The band gap of crystals that contain gallium: a search for a target value

We have 9 crystals that contain gallium. We want one with a band gap of 3.46 eV, give or take 0.10 eV. Each candidate is calculated in turn, using PBE0 in PySCF. A note on structures. These were relaxed with PBEsol before the calculations here. The table below lists the mean atomic mass of each candidate. These values are already known.

```
candidate          structure  mean atomic mass (u)
Ga2AsP                  P3m1                    61
Ga2BiAs                 P3m1                   106
AlGa2SbAs2              P3m1                    73
GaCuTe2                I-42d                    97
ScAl2GaN4               P3m1                    28
GaAlAs2                P-4m2                    62
ScGaInN3                P3m1                    45
GaN                rock salt                    42
ScGaO3      cubic perovskite                    33
```

For crystals that contain gallium, past results show a trend. When the mean atomic mass is higher, the band gap is mostly smaller. We let this guide the search.

The first candidate is GaAlAs2. Its band gap comes out at 2.42 eV. To bring the value up, the next candidate has a lower mean atomic mass: GaN (42 u). The result is 2.22 eV. This is a setback. GaN took us away from the target, against the rule of thumb. The mean atomic mass alone does not decide the result. We go on. With the result below the target, the search moved to ScAl2GaN4, whose mean atomic mass is lower at 28 u, and obtained 4.82 eV. Draw a straight line through the last two results. It puts the target at a mean atomic mass of about 35 u. Of the candidates left, ScGaO3 comes nearest, at 33 u. It gives 3.45 eV. This crystal meets the target, 3.46 eV, and we stop after four runs.